We look among 10 films that contain scandium for one whose minimum direct gap is 1.38 eV, to within 0.10 eV. Each candidate is calculated separately with PBE in Quantum ESPRESSO.

Earlier calculations give the mean nearest-neighbour distance for each candidate, as follows.

```
candidate	crystal structure	film	mean nearest-neighbour distance (Å)
ScAlO3(11-20)	R3c	7.7 Å	1.895
LaScAl2O6(100)	Imm2	8.0 Å	1.963
ScN(001)	rock salt	6.8 Å	2.199
Sc4InN5(001)	I4/m	6.8 Å	2.209
YSc2GaN4(110)	–	10 Å, Ga at the surface	2.163
KScBr4(010)	Cmmm	10.6 Å	2.765
Sc4AlInN6(010)	Cmmm	6.7 Å	2.134
ScAlAs2(11-20)	R-3m	7.6 Å	2.515
Sc5AlN6(100)	C2/m	6.7 Å	2.143
Sc3Al2N5(010)	Immm	6.6 Å	2.118
```

Among films that contain scandium, a larger mean nearest-neighbour distance has mostly gone with a smaller minimum direct gap in earlier results, so the search uses that.

The first run, for Sc5AlN6(100), gives 0.49 eV. Since that is too low, we pick a crystal with a smaller mean nearest-neighbour distance, namely ScAlO3(11-20) at 1.895 Å. It gives 3.70 eV. The last two results, on a straight line, point to a mean nearest-neighbour distance of about 2.074 Å. Sc3Al2N5(010) is closest with 2.118 Å and gives 0.82 eV. Too low. So next a crystal with a smaller mean nearest-neighbour distance: LaScAl2O6(100), whose mean nearest-neighbour distance is 1.963 Å. It gives 3.00 eV. After four runs, the search ends without a match. The rule behind the search, together with the results, puts the mean nearest-neighbour distance of the wanted crystal between 1.963 Å and 2.118 Å, and no candidate we have not yet tried lies in that interval. The nearest result was for Sc3Al2N5(010), with 0.82 eV.